The question here is at which strain along [010] under uniaxial stress the minimum direct gap of GaInN2 (Pmn2_1) reaches 0.42 eV, within 0.01 eV, and we answer it with PBE calculations in ABINIT 10.8.3. What we have to work with is a fixed set of settings, namely -2, -1, 0, +1 and +2 %.

Beginning at +1 %, the result is 0.31 eV. Too low, but one run alone doesn't show the direction, so we try 0 % next and get 0.35 eV.

From the last two runs, a straight line suggests about -1.8 %. So -2 % is next, being the nearest we have, and it comes out at 0.42 eV. That is within the tolerance of the target, so the search stops here.